We searched for the pressure at which NaMoS3 (cubic perovskite) had a mean nearest-neighbour distance of 2.514 Å, allowing a deviation of 0.003 Å. All runs used PBE in GPAW. We restricted ourselves to 0, 1.5, 3 and 6 GPa, because no calculations could be carried out at any other setting.

We started at 0 GPa and got 2.567 Å. At this point the value was too high. We knew that pressure usually brings the atoms closer together, so we chose 3 GPa as the next setting, on the side that this pointed to. It gave 2.538 Å. The last two runs defined a straight line, which met the target at about 5.5 GPa. We chose 6 GPa as the nearest setting, and it gave 2.514 Å. Since this was close enough to the target of 2.514 Å, no further runs were needed.